At what strain along [001] under uniaxial stress does the mean nearest-neighbour distance of Ti3W4 (Fmmm) come to 2.728 Å, within 0.001 Å? The runs below, done with EAM in LAMMPS, answer this. I should say that runs are possible at -1.6, -0.8, 0, +0.8 and +1.6 % and at nothing in between.

The first run, at 0 %, gave 2.736 Å.

Up to now the value is too high. It is known that stretching a crystal usually moves its atoms apart. Following that, the search moves on to −1.6 %, where the result is 2.729 Å.

That meets the target within the tolerance, so there was no need to go further. In all, the search used two runs.